We look for a crystal with a maximum zone-centre phonon frequency without LO shift of 789.67 cm⁻¹, give or take 20.00 cm⁻¹, among 9 crystals that contain hafnium. The calculations use rSCAN in VASP and are done for one candidate at a time. For each candidate, the mean atomic mass is known in advance. It is listed here.

| candidate | mean atomic mass (u) |
|---|---|
| HfNiSi (half-Heusler) | 88 |
| HfPtGe (half-Heusler) | 149 |
| SrHfO3 (cubic perovskite) | 63 |
| HfRu (CsCl type) | 140 |
| HfNF (half-Heusler) | 70 |
| HfSiC2 (P3m1) | 58 |
| HfPtSi (half-Heusler) | 134 |
| HfPt (CsCl type) | 187 |
| HfN (rock salt) | 96 |

Earlier calculations on crystals that contain hafnium show that the maximum zone-centre phonon frequency without LO shift mostly decreases as the mean atomic mass increases. This rule, which we apply only to crystals that contain hafnium, guides the choice. We start with HfPtSi. The calculation gives 261.62 cm⁻¹. The result is below the target. The next candidate should have a lower mean atomic mass, so we take HfSiC2 (58 u) and obtain 800.18 cm⁻¹. Since this crystal meets the target, the search is finished after two runs.